Finding a target basal-plane Drude plasma energy among crystals of space group R-3m

We search 17 crystals of space group R-3m for a basal-plane Drude plasma energy of 4.84 eV, within 0.20 eV, running PBEsol in VASP 6.6.1 on a single candidate at each step. Earlier calculations provide the following values of the Fermi velocity for the candidates.

| candidate | mean Fermi velocity (×10⁵ m/s) |
|---|---|
| HfNbC2 | 6.42 |
| La2CF | 5.62 |
| Co3Ir | 2.84 |
| NiCu2Pt | 4.32 |
| TiNbGe2 | 3.46 |
| Ag2Bi | 10.73 |
| ScTiN2 | 5.94 |
| CuPt | 7.45 |
| Sc2AsSe | 5.81 |
| VAgTe2 | 1.68 |
| ScHfN2 | 8.78 |
| In2AsP | 7.14 |
| TiNbSi2 | 3.58 |
| TiNbC2 | 6.15 |
| GaInTe2 | 9.37 |
| FeCoNi2 | 3.04 |
| HfTiC2 | 5.72 |

For crystals of space group R-3m, earlier results indicate that the Fermi velocity and the basal-plane Drude plasma energy mostly rise together. The search therefore picks candidates by their Fermi velocity. For the first candidate, HfTiC2, the calculation yields a basal-plane Drude plasma energy of 3.54 eV. Since the value is too low, the next choice is CuPt, with a higher Fermi velocity of 7.45 ×10⁵ m/s. The calculation returns 7.94 eV. We next calculate TiNbC2, whose Fermi velocity of 6.15 ×10⁵ m/s lies nearest to the estimate of about 6.23 ×10⁵ m/s from a straight line through the last two results. It gives 5.70 eV. Too high, so we turn to Sc2AsSe, whose Fermi velocity of 5.81 ×10⁵ m/s is lower. It gives 4.94 eV. This crystal is the one the search looks for, so the search ends here.